Which volume per atom gives S (Pm-3m) the wanted pressure

The task for S (Pm-3m) is to find the volume per atom that brings its pressure to 238.7 GPa, within 20.0 GPa, using PBE calculations in VASP. Runs can be done at 6.62, 7.397, 7.994, 15.225 and 17.885 Å³ only.

Starting point 15.225 Å³ yields 12.7 GPa.
Current result is too low, and a smaller volume means a higher pressure. That points to 7.994 Å³, which comes out at 196.0 GPa.
A straight line through the last two runs reaches the target near 6.31 Å³. The nearest available setting is 6.62 Å³, which gives 380.0 GPa.
From the last two runs, a linear estimate gives roughly 7.68 Å³. The closest setting that can be run is 7.397 Å³, and it yields 252.2 GPa.
Close enough to 238.7 GPa. Done after four runs.